Which of the crystals of three elements has the wanted minimum direct gap

This exercise looks for a minimum direct gap of 3.064 eV, within 0.080 eV, among 8 crystals of three elements. Candidates are run one after the other with r2SCAN0 in VASP. Before the calculations, each structure was relaxed using rev-vdW-DF2.

The following table gives the known mean atomic mass for each candidate.

| candidate | structure | mean atomic mass (u) |
|---|---|---|
| Pb2SeS | Pmn2_1 | 131.36 |
| MnPO3 | C2/m | 26.78 |
| GeSn3O4 | Cm | 61.59 |
| Sn3PbO4 | Cm | 78.42 |
| MnPS3 | C2/m | 36.42 |
| Ga2NCl | P-6m2 | 47.23 |
| Ge2SeS | Pmn2_1 | 64.07 |
| CdSn3O4 | Cm | 66.57 |

For crystals of three elements, earlier results link a higher mean atomic mass to a smaller minimum direct gap in most cases. The choice of candidates follows this rule.

The first candidate is Ga2NCl. Its minimum direct gap comes out as 1.896 eV. The value is too low. MnPO3, with a lower mean atomic mass of 26.78 u, comes next and gives 6.353 eV. Drawing a straight line through the last two results gives a mean atomic mass of about 41.87 u for the target. Next, then, is MnPS3 (36.42 u), with 3.866 eV. The earlier results narrow the wanted mean atomic mass to the range from 36.42 u to 47.23 u. None of the candidates not yet computed lies inside it, so the search stops here. The result closest to 3.064 eV was that of MnPS3, 3.866 eV.